### Finding a target shear modulus among crystals that contain aluminium

Goal: a shear modulus of 122.37 GPa, to within 4.00 GPa. The candidates are 10 crystals that contain aluminium. PET-OMat-S calculations in UPET are run for one at a time.

Each candidate has a known mean nearest-neighbour distance. These values come from earlier calculations and are listed below.

```
candidate,structure,mean nearest-neighbour distance (Å)
Al7Ag,P-6m2,2.852
Ti2AlN3,P-3m1,2.069
AlNi2Cu2,R-3m,2.485
Ti3AlCu2,P4/mmm,2.713
Al8Si3C3,C2/m,2.110
Ta5Al2C3,R-3m,2.318
AlPtPb,Imma,2.761
Al4NiIrRu2,R-3m,2.543
Al2CoCu,Cmme,2.510
Al4Ni2AgRu,P4/mmm,2.577
```

Among crystals that contain aluminium, a larger mean nearest-neighbour distance mostly goes with a lower shear modulus. Earlier results show this. We use it to pick the next candidate.

Candidate one is Al7Ag. Its calculated shear modulus is 10.35 GPa. Below target, so the search turns to a smaller mean nearest-neighbour distance. Ta5Al2C3 has 2.318 Å and gives 124.56 GPa. The result matches 122.37 GPa within the tolerance. The search among the crystals stops here.